Dependence of the minimum direct gap of SnC (zinc blende) on the pressure

This section determines the pressure that brings the minimum direct gap of SnC (zinc blende) to 1.25 eV, to within 0.03 eV, using revPBE+D3 as implemented in GPAW. The atomic positions and cell shapes were optimized in advance with another method, PBE. Calculations are available only at the settings 0, 4, 8 and 12 GPa.

The initial run is made at 0 GPa and gives 0.75 eV.

The result of the first run, made at an end of the range, is too low. Only settings on one side are left, and 4 GPa comes next, giving 0.95 eV.

The last step went in the right direction but not far enough, so the next run is made further on, at 8 GPa. It gives 1.12 eV.

A straight line fitted to the previous two runs crosses the target at about 11.1 GPa. The next calculation uses the closest available setting, 12 GPa, and yields 1.26 eV.

Since this value is within the tolerance of the target value, no further runs are needed.